Using VASP 6.6.1 with PBE+U, the net spin moment per atom outside the frozen 4f shells is calculated for one of 10 crystals that contain ruthenium after another, until one comes within 0.100 μB of 0.865 μB. The volume per atom of each candidate comes from earlier calculations and is collected in the following table.

```
candidate           volume per atom (Å³)
Nd4GdRu8Pb15 (Pm)                  23.88
SmEu2Ru2Ge2 (Pbcm)                 23.05
Sm2NiRuO6 (P2_1/c)                 12.00
Gd2TmRu (Pnma)                     26.97
Nd2NiRuO6 (P2_1/c)                 12.27
SmEu2Ru6Sn5 (Immm)                 21.25
Ho2NiRuO6 (P2_1/c)                 11.43
PrGd2Ru (Pnma)                     28.54
EuEr2Ga3Ru2 (Cmcm)                 21.09
Dy2NiRuO6 (P2_1/c)                 11.52
```

The choice here is guided by earlier results for crystals that contain ruthenium, where a larger volume per atom has mostly come with a larger net spin moment per atom outside the frozen 4f shells.

Starting with Nd2NiRuO6, the calculation gives 0.000 μB. Since the result is below the target, a crystal with a larger volume per atom comes next. SmEu2Ru6Sn5, at 21.25 Å³, gives 0.945 μB. This is the crystal that was being looked for, so the search ends here.